A series of PET-OMat-S calculations with UPET was used to identify the pressure at which the lattice parameter a of Nb3V2N5 (R-3m) comes to 3.045 Å, within 0.001 Å. Calculations are available only at the following settings: 0, 2, 4 and 6 GPa.

At 0 GPa, the calculation gives 3.059 Å. Because pressure usually shortens the lattice parameters, a value that is too high indicates on which side the target lies. The next run was therefore made at 2 GPa and yielded 3.052 Å. From a linear estimate based on the last two runs, the target should be reached near 4.0 GPa. The run at 4 GPa, the nearest available setting, gives 3.045 Å. This agrees with the target of 3.045 Å within the tolerance, and the search ends after three runs.